## Finding the biaxial strain in the (11-20) plane that gives Al2AsP (R3m) the wanted density

Here's the question: at which biaxial strain in the (11-20) plane does the density of Al2AsP (R3m) reach 3.123 g/cm³, to within 0.007 g/cm³? We answer it with PBEsol calculations in Quantum ESPRESSO 7.5. The runs available to us cover -3.6, -2.4, -1.2 and 0 %, and nothing in between.

We start at 0 % and get 3.068 g/cm³. Here is the reasoning. The value is too low, and stretching a crystal usually lowers its density. Following that, we pick −2.4 % and get 3.167 g/cm³. If the change were linear, the target would be at about −1.3 %. Nearest to that is −1.2 %, and the run there gives 3.118 g/cm³. Close enough to 3.123 g/cm³, and the search ends after three runs.